Biaxial strain in the (0001) plane required for a chosen strain normal to the plane in WMoSe2S2 (P3m1)

We looked for the biaxial strain in the (0001) plane that brings the strain normal to the plane of WMoSe2S2 (P3m1) to -0.43 % (tolerance 0.09 %), calculating with SevenNet-l3i5+D3(BJ) in SevenNet. We can carry out calculations at -2.4, -1.2, +1.2 and +2.4 %, and at no other settings.

A first calculation at +2.4 % yields -1.01 %. The value so far is too low. Since a crystal that is stretched in a plane usually gets thinner across it, the next run uses -1.2 %, which gives 0.40 %.

Linearly, the target should lie near +0.9 %. The closest setting available is +1.2 %, and it gives -0.46 %. With -0.46 % at +1.2 %, the target of -0.43 % is met after three runs.